**Determination of the pressure that gives CoNi2RuSi8 (P2/m) a specified lattice parameter c**

To establish the pressure that gives CoNi2RuSi8 (P2/m) a lattice parameter c of 6.70 Å, within 0.01 Å, a series of PBE calculations is run in CP2K. Calculations are available only at 0, 2.5, 5 and 7.5 GPa.

A first calculation at 0 GPa yields 6.77 Å.

Pressure usually shortens the lattice parameters, as is known. As the value so far is too high, the search continues with 5 GPa, which produces 6.70 Å.

This is within the tolerance of the target, and the search ends here.